Crystals that contain selenium: search for a given effective electron mass

We searched 15 crystals that contain selenium for one with an effective electron mass of 0.04 mₑ (within 0.01 mₑ). Candidates were calculated one after another with HSE06 in the unnamed plane-wave code.

From earlier calculations we had the following values of minimum direct gap for the candidates.

```
candidate	minimum direct gap (eV)
MgGaInSe4 (R3m)	0.49
Cu2HgSiTeSeS2 (Cm)	1.28
ScZnCuSe3 (Cm)	2.25
Al3AgAs2Se2 (P-4m2)	2.06
ZnBiAsSe (R3m)	0.63
Ga4GeSb2Se (I-42m)	0.63
Zn2SeS (P-4m2)	2.68
In3AgAs2Se2 (P-4m2)	0.48
HfZnCu2Se4 (I-4)	2.48
Ga3CuAs2Se2 (P-4m2)	0.94
TlCu2BSe4 (I-4)	1.02
Zn2TeSe (P-4m2)	1.98
MgSe (zinc blende)	3.60
CaCu2Se2 (P-3m1)	1.83
CdCu2SnSe3S (Cm)	0.82
```

Earlier results for crystals that contain selenium showed that those with a larger minimum direct gap mostly have a larger effective electron mass. This guided the choice of candidates.

The search began with ZnBiAsSe. Its effective electron mass was 0.12 mₑ. Too high. The next candidate, In3AgAs2Se2, had a smaller minimum direct gap of 0.48 eV and came out at 0.05 mₑ. The result was within the tolerance, and the search ended with this crystal.